The mean nearest-neighbour distance of GeS (rock salt) versus the share of S replaced by Te, and where it meets the target

Which share of S replaced by Te brings the mean nearest-neighbour distance of GeS (rock salt) to 2.97 Å, give or take 0.01 Å? The calculations below, done with RPBE in GPAW 26.7.0, settle it. Keep in mind that calculations could only be done for 0, 25, 50, 75 and 100 %.

At 25 %, the first calculation comes out at 2.83 Å. That is too low, and one run doesn't show which way to go, so the second run is at 0 %. It gives 2.74 Å. The last two results, joined by a straight line, hit the target at roughly 64 %. So next is 75 %, giving 2.97 Å. Close enough: the result is within tolerance, and three runs were needed in total.